Value of shear strain between [001] and [100] giving a required mean nearest-neighbour distance for Ta2WMo3 (Amm2)

At which shear strain between [001] and [100] does the mean nearest-neighbour distance of Ta2WMo3 (Amm2) reach 2.6619 Å, within 0.0040 Å? Calculations with SevenNet-l3i5 in SevenNet answer this. The settings open to calculation are 0, +2.25, +4.5 and +6.75 %, and no others.

The search starts at 0 %, with a result of 2.7217 Å. The result of the first run, made at an end of the range, is too high. Only settings on one side are left, and +2.25 % comes next, giving 2.6924 Å.

A linear estimate through the last two results gives about +4.6 %. Nearest available is +4.5 %: 2.6633 Å. The result is within the tolerance, and the search stops.